### Tuning the mean nearest-neighbour distance of Fe2RuBiO6 (R3) by shear strain between [0001] and [1-100]

It is to be determined at which shear strain between [0001] and [1-100] the mean nearest-neighbour distance of Fe2RuBiO6 (R3) reaches 2.053 Å, within 0.001 Å. This is answered by calculations with CHGNet 0.3.0 in the chgnet package. The available settings are limited to 0, +1.8, +3.6 and +5.4 %, and no runs are possible at other values.

The search is started at 0 %, where 2.058 Å is found. The first run was made at the extreme setting of the range, and the value obtained there was too high. Only settings on one side remain, so +3.6 % is run next. It gives 2.048 Å. From a linear estimate based on the last two results, the target is expected near +1.8 %. The closest setting that can be used is +1.8 %, where 2.053 Å is obtained. This is within the tolerance around the target of 2.053 Å, and the search is ended after three runs.